Calculations with PBE in VASP determine which pressure brings the lattice parameter a of Ba2HfTiO6 (P4/mmm) to 5.7789 Å, within 0.0060 Å. Runs are possible only at the following settings: 0, 3, 6, 9 and 12 GPa.

Run 1 is made at 0 GPa. Result: 5.8095 Å. So far the result is too high. It is known that pressure usually shortens the lattice parameters. The next setting is therefore 6 GPa, and it yields 5.7428 Å. A straight line through the last two runs reaches the target at about 2.8 GPa. The nearest available setting is 3 GPa, which gives 5.7748 Å. That lies within the tolerance, so no further run is needed. Total: three runs.